## How the share of O replaced by S must be set to reach the wanted mean nearest-neighbour distance in BeO (P4_2/mnm)

Which share of O replaced by S gives BeO (P4_2/mnm) a mean nearest-neighbour distance of 1.6018 Å, within 0.0200 Å? Runs with HSE06 in VASP settle this. Calculations can only be run at the following settings: 0, 25, 87.5 and 100 %.

Run 1 at 100 %: 2.0810 Å. The first run, at the outermost setting, gave a value that is too high. With that, the search can only move in one direction. Next comes 25 %, with a result of 1.6887 Å.

A straight line through the two latest results meets the target near 8 %, so the next run is at 0 %: 1.6129 Å. That is close enough to the target, so we stop here.